# Elastic constant C44 among crystals of three elements

Out of 9 crystals of three elements, we want the one with an elastic constant C44 of 34.57 GPa, within 2.00 GPa. Calculations use PET-MAD-S 1.6+D3(BJ) in UPET and treat one candidate at a time.

Earlier calculations give the mean nearest-neighbour distance of each candidate, as listed in the table below.

| candidate | mean nearest-neighbour distance (Å) |
|---|---|
| LuSc3N4 (P-43m) | 2.1149 |
| In8As5P3 (R3m) | 2.5826 |
| LiAsBr4 (R-3m) | 2.7208 |
| CaPbF4 (R-3m) | 2.3938 |
| MoPBr (P6_3mc) | 2.4787 |
| Al3Ga4As7 (R3m) | 2.4428 |
| PbTiO3 (P4mm) | 1.9943 |
| TaRuAs (half-Heusler) | 2.5583 |
| Hg3SeS2 (R3) | 2.5704 |

Earlier results for crystals of three elements show that those with a larger mean nearest-neighbour distance mostly have a lower elastic constant C44. We use this to decide which candidate to try next.

The first calculation, for Hg3SeS2, gives 9.78 GPa.

With the value too low, the next choice is Al3Ga4As7, which has a smaller mean nearest-neighbour distance of 2.4428 Å and gives 35.56 GPa.

The search ends here, since this is the crystal we wanted.